The question here is which of 10 crystals that contain boron reaches a band gap of 1.252 eV, within 0.050 eV. Candidates are calculated one after the other with PBE, using ABINIT. The calculations use structures that had first been relaxed with PBEsol.

Below, the candidates are listed with their mean atomic mass, which did not need to be calculated for the search.

| candidate | mean atomic mass (u) |
|---|---|
| AlBAs2 (R3m) | 46.9 |
| AlBSbN (Pmm2) | 43.4 |
| AlBSbN (R3m) | 43.4 |
| AlWB3 (Cm) | 48.7 |
| BP (zinc blende) | 20.9 |
| BAs (zinc blende) | 42.9 |
| GaB3P4 (P-43m) | 28.3 |
| GaBP2O8 (P-4) | 22.5 |
| TiTaB4 (P6/mmm) | 45.3 |
| AgGeB (P6_3/mmc) | 63.8 |

Among crystals that contain boron, earlier results suggest that the band gap mostly falls as the mean atomic mass rises. The search uses this to choose the next candidate. For the first candidate, AlBAs2, the calculation gives 0.440 eV. That is below the target. The next candidate therefore has a lower mean atomic mass: AlBSbN (Pmm2), at 43.4 u, which gives 0.000 eV. Against the rule of thumb, the result moved away from the target with AlBSbN (Pmm2). The mean atomic mass does not account for everything, so the search goes on. To bring the result up, the search picks a crystal with a lower mean atomic mass: GaB3P4 (28.3 u). It gives 0.377 eV. Too low, so the next choice is BP, whose mean atomic mass is lower (20.9 u). The result is 1.231 eV. This crystal fits the search, and no further candidates are needed.